I wanted the pressure at which ZnCO3 (R-3c) has a mean nearest-neighbour distance of 1.449 Å, to within 0.001 Å. To find it, I ran PBEsol in Quantum ESPRESSO. Runs are possible at 0, 2.5, 5 and 10 GPa and at no other settings.

I began with 0 GPa and got 1.453 Å. The result so far is too high. Since pressure usually brings the atoms closer together, I moved to 5 GPa, which gives 1.445 Å. Drawing a straight line through the last two results puts the target near 2.5 GPa. So next is 2.5 GPa, giving 1.449 Å. This meets the target of 1.449 Å within the tolerance, and I stopped after three runs.

Here are all the runs described above, in the order I made them.

| pressure (GPa) | mean nearest-neighbour distance (Å) |
|---|---|
| 0 | 1.453 |
| 5 | 1.445 |
| 2.5 | 1.449 |